# Matching a desired density of states near the Fermi level within crystals that contain lanthanum

We search 12 crystals that contain lanthanum for a density of states near the Fermi level of 0.772 states/eV per atom within 0.020 states/eV per atom. The density of states near the Fermi level of each candidate is calculated separately with AM05 in SIESTA. Structure relaxation had been done separately with PBEsol.

The candidates and their known mean atomic masses are listed below.

```
candidate   structure  mean atomic mass (u)
BaLaCd4         F-43m                120.98
La2ScFeO6      P4/mmm                 47.46
La2ZrCoO6      P4/mmm                 52.40
CaLaCd4         F-43m                104.77
LaIn3      Cu3Au type                120.84
LaNi2Ge2       I4/mmm                 80.31
La2CuO4        I4/mmm                 57.91
LaMnSi2          Cmcm                 62.50
La2FeO4        I4/mmm                 56.81
SrLaCd4         F-43m                112.69
LaFe2Ge2       I4/mmm                 79.17
La2HfCoO6      P4/mmm                 61.12
```

For crystals that contain lanthanum, earlier results link the mean atomic mass to the density of states near the Fermi level. Those with a higher mean atomic mass mostly have a higher density of states near the Fermi level. The search makes use of this trend.

1. The search starts with LaNi2Ge2, which gives 0.800 states/eV per atom.
2. Since the value is too high, LaFe2Ge2 is taken next for its lower mean atomic mass of 79.17 u. The result is 0.772 states/eV per atom.

This crystal meets the target within the tolerance. The search is complete.